In this exercise we look for the pressure at which Hf3C2 (P6_3/mmc) has a volume per atom of 15.03 Å³, within 0.03 Å³. The calculations are done with r2SCAN in GPAW 26.7.0. Only the settings 0, 1.5, 3 and 6 GPa are open to calculation, so the search proceeds over this list alone.

Starting at 0 GPa, we find 15.20 Å³. So far the value is too high. Since pressure lowers the volume per atom, the next setting should lie on the side that corrects this, and we therefore try 1.5 GPa, which gives 15.05 Å³. This is within the tolerance of the target, so the search ends here.